The task: find the pressure at which Si3N4 (P31c) has a lattice parameter c of 5.630 Å, within 0.002 Å. We calculate with PBE in GPAW. We treat the settings as a discrete list: 0, 1.5, 3 and 6 GPa. A run at any value outside this list is not possible.

At 0 GPa, our first run yields 5.678 Å. The value so far is too high. Since pressure usually shortens the lattice parameters, we move to 3 GPa, which gives 5.654 Å. A straight line through the last two runs reaches the target at about 6.0 GPa. The nearest available setting is 6 GPa, which gives 5.631 Å. The result matches 5.630 Å within the tolerance, which ends the search.